Calculations with PBE in VASP are used to find the biaxial strain in the (001) plane that brings the mean nearest-neighbour distance of CoAgAu2 (Pmm2) to 2.796 Å within 0.002 Å. Calculations are available only at the following settings: 0, +0.5, +1 and +1.5 %.

At 0 %, the initial run gives 2.783 Å. With the result too low, the next setting is chosen on the side indicated by physics: stretching a crystal usually moves its atoms apart. The run at +1 % returns 2.811 Å.

Using a linear estimate from the last two runs, the target lies at about +0.46 %. The nearest available setting, +0.5 %, gives 2.797 Å. This is within the tolerance of the target, and the search ends.